At which share of Zn replaced by Mg does Zn2SiGeN4 (P2_1) have a band gap of 4.51 eV, within 0.08 eV? The calculations below, done with GLLB-SC in GPAW, answer this. The structures used here were relaxed beforehand with r2SCAN. Runs are possible only at 0, 25, 50, 75 and 100 %.

At 75 %, the first run gives 5.15 eV. Too high. One point does not tell which way to move, so the next run is at 25 % and gives 4.49 eV. The result is within the tolerance. The search is finished after two runs.